Locating the biaxial strain in the (001) plane that gives Li3Ag3Sn2 (Pmm2) a chosen strain normal to the plane

This brief seeks the biaxial strain in the (001) plane that brings the strain normal to the plane of Li3Ag3Sn2 (Pmm2) to 0.874 % within 0.200 %, using r2SCAN in the unnamed plane-wave code. Calculations are restricted to -2, -1, +1 and +2 %, with no values in between.

The search starts at +2 %, which gives −1.885 %. Current value: too low. As a crystal that is stretched in a plane usually gets thinner across it, the search turns to +1 %, which returns −0.920 %.

A straight line through the last two runs reaches the target at about −0.9 %. The nearest available setting is −1 %, which gives 0.904 %. That is close enough to 0.874 %, and the search finishes here.